Selection of a crystal by maximum atomic spin moment from crystals of three elements

Which of 14 crystals of three elements has a maximum atomic spin moment of 4.36 μB, within 0.20 μB? We calculated the maximum atomic spin moment with PBEsol in VASP 6.6.1, one candidate at a time.

For each candidate, the volume per atom is already available from earlier calculations and is given in the table below.

| candidate | volume per atom (Å³) |
|---|---|
| MnFeSn4 (I422) | 18.4 |
| Mn4SeS3 (P3m1) | 22.1 |
| Na3CeF6 (Fm-3m) | 17.4 |
| Fe3PtB4 (Pm) | 8.4 |
| CoNi8Pt3 (Pmmm) | 11.7 |
| CoNiGe (P3m1) | 11.2 |
| SmAsO4 (I4_1/a) | 12.2 |
| Ca2CoO3 (Immm) | 11.9 |
| LiCrF4 (P2/m) | 10.6 |
| EuZn2Ge2 (P4/nmm) | 18.9 |
| VMnAs (P4/nmm) | 13.4 |
| CaMn2Se3 (P-3m1) | 21.0 |
| CrAgSe2 (R3m) | 20.2 |
| Ti3VO8 (Immm) | 10.2 |

The choice of candidates was guided by earlier results for crystals of three elements, in which a larger volume per atom mostly goes with a larger maximum atomic spin moment.

The first candidate, LiCrF4, gives a maximum atomic spin moment of 2.81 μB. With the value below the target, the search moved to VMnAs, a crystal with a larger volume per atom (13.4 Å³), which gives 2.44 μB. The result for VMnAs runs counter to the rule of thumb, and the volume per atom therefore cannot be the only consideration. To raise the result, we selected a crystal with a larger volume per atom: MnFeSn4, at 18.4 Å³. Its calculation yields 2.19 μB. The value for MnFeSn4 departs further from the target, against the expected trend, so the volume per atom evidently does not determine the outcome alone. As the result falls short of the target, we turned to a crystal with a larger volume per atom, namely Mn4SeS3 (22.1 Å³), which yields 4.31 μB. As this value matches the target within the tolerance, the search ends with this crystal, after four runs in total.